Exercise: adjusting the share of P replaced by Sb to set the density of BP (wurtzite)

At what share of P replaced by Sb does the density of BP (wurtzite) reach 6.134 g/cm³, to within 0.100 g/cm³? We answer this with calculations using r2SCAN+D3(BJ) in the unnamed plane-wave code. The set of available settings is limited to 0, 16.7, 66.7, 83.3 and 100 %.

The first run, at 83.3 %, gives 5.877 g/cm³.

The result is below the target. To find which way to go, we make a second run at 16.7 %, which gives 3.805 g/cm³.

That moved the value away from the target. We therefore try the other side, at 100 %, and obtain 6.187 g/cm³.

That is within the tolerance, so the search finishes after three runs.

Interpolated between the runs, the value of exactly 6.134 g/cm³ lies at about 97.1 %.

The runs discussed so far are summarised below, in the order in which they were performed.

| share replaced (%) | density (g/cm³) |
|---|---|
| 83.3 | 5.877 |
| 16.7 | 3.805 |
| 100 | 6.187 |